# A crystal with a chosen net spin moment per atom from among elemental crystals

This search covers 8 elemental crystals and targets a net spin moment per atom of 0.7 μB within 0.1 μB. The net spin moment per atom is calculated for each candidate in turn, with r2SCAN in the unnamed plane-wave code. Earlier calculations provide the following volumes per atom for the candidates.

```json
[
  {"candidate": "Co", "structure": "Fd-3m", "volume per atom (Å³)": 11.27},
  {"candidate": "Ni", "structure": "R-3m", "volume per atom (Å³)": 10.55},
  {"candidate": "Fe", "structure": "I4/mmm", "volume per atom (Å³)": 11.37},
  {"candidate": "Fe", "structure": "bcc", "volume per atom (Å³)": 11.73},
  {"candidate": "Co", "structure": "I-43m", "volume per atom (Å³)": 10.86},
  {"candidate": "Ni", "structure": "P6_3/mmc", "volume per atom (Å³)": 10.55},
  {"candidate": "Co", "structure": "bcc", "volume per atom (Å³)": 10.95},
  {"candidate": "Fe", "structure": "I-43m", "volume per atom (Å³)": 12.11}
]
```

In earlier results for elemental crystals, candidates with a larger volume per atom were mostly those with a larger net spin moment per atom. This informs which one we try next.

1. The first candidate is Co (bcc), with a net spin moment per atom of 1.9 μB.
2. To bring the value down, the search moves to a smaller volume per atom and takes Ni (R-3m) (10.55 Å³), which gives 0.7 μB.

The target is met by Ni (R-3m), with 0.7 μB, after two runs.